At what biaxial strain in the (001) plane does the volume per atom of HfO2 (P2_1/c) reach 12.000 Å³, to within 0.040 Å³? Calculations with PET-OMat-S in UPET answer the question. Only certain settings are open to the calculations here, namely 0, +1.5, +3 and +4.5 %.

Starting at 0 %, we obtain 11.671 Å³.

At this point the value is too low. It is well established that stretching a crystal usually gives it more volume, so +1.5 % is the sensible next step. It gives 11.865 Å³.

The linear estimate from the two latest runs is about +2.5 %. Running at +3 %, the nearest possible setting, gives 12.076 Å³.

No available setting hits the target. The neighbouring settings +1.5 % and +3 % bracket 12.000 Å³, yet both miss it by more than the tolerance allows. The nearest result comes from +3 %, with 12.076 Å³. Interpolating linearly between them puts the target at roughly +2.5 %.